The aim here is to find the biaxial strain in the (001) plane at which Ba2SrTi3O9 (P4mm) attains a mean nearest-neighbour distance of 2.107 Å, to within 0.002 Å. The mean nearest-neighbour distance is computed with LDA in VASP 6.6.1. No settings other than -0.8, 0, +0.8 and +1.6 % were considered in the runs.

We begin at -0.8 %, where the calculation yields 2.070 Å. The current value is too low, and the physics offers a clear guide here: stretching a crystal usually moves its atoms apart. Following this, the search turns to 0 %, where the value is 2.088 Å. From a linear estimate based on the last two runs, the target should lie near +0.84 %. A run at the nearest available setting, +0.8 %, gives 2.106 Å. The value falls within the tolerance, and the search stops here, having used three runs.